This search looks for the biaxial strain in the (010) plane that brings the density of Na2Cu4S3 (C2/m) to 4.450 g/cm³, with a tolerance of 0.010 g/cm³, using SevenNet-0 calculations run in SevenNet. Only the settings -2.4, -1.2, 0, +1.2 and +2.4 % were available for the runs.

At 0 %, the starting point, the result is 4.381 g/cm³. With the value too low, the choice of the next setting follows from the fact that stretching a crystal usually lowers its density. Accordingly, −1.2 % is tried next, and it yields 4.451 g/cm³. This is within the tolerance of the target, so the search ends here.